This search looks among 13 crystals that contain barium for one with a band gap of 1.890 eV, within 0.200 eV. Candidates are calculated one by one with HSE06@PBE in GPAW 26.7.0. All structures come from an earlier relaxation with PBEsol.

The table below gives the mean atomic mass of each candidate, which is already known.

| candidate | mean atomic mass (u) |
|---|---|
| BaCSNCl (P2_1/m) | 46 |
| Ba2TaGaO6 (P4/mmm) | 62 |
| Ba2CaWO6 (I4/m) | 59 |
| BaSe2 (I4/mmm) | 98 |
| BaPI (Cc) | 98 |
| Ba2SrZr2Nb2O12 (R-3m) | 49 |
| BaTa2O6 (Pbam) | 66 |
| Ba4SeO3 (Pm-3m) | 85 |
| Ba8ZrHfO12 (R-3) | 71 |
| Ba3Sn4PbO12 (Pmm2) | 64 |
| BaMgC2O6 (R-3m) | 28 |
| Ba5As3H (P6_3/mcm) | 101 |
| BaSr2Sn3O9 (P4/mmm) | 54 |

Earlier results for crystals that contain barium show a trend. Those with a higher mean atomic mass mostly have a smaller band gap. We use this to guide the choice.

We start with BaCSNCl, which gives 5.168 eV. The value exceeds the target. Ba4SeO3, whose mean atomic mass is higher at 85 u, is calculated next. It gives 2.970 eV. Since the value is too high, we move to a higher mean atomic mass. The candidate is Ba5As3H (101 u), which gives 1.101 eV. The value falls short of the target. BaSe2, whose mean atomic mass is lower at 98 u, is calculated next. It gives 1.874 eV. The target of 1.890 eV is met by BaSe2, with 1.874 eV, after four runs.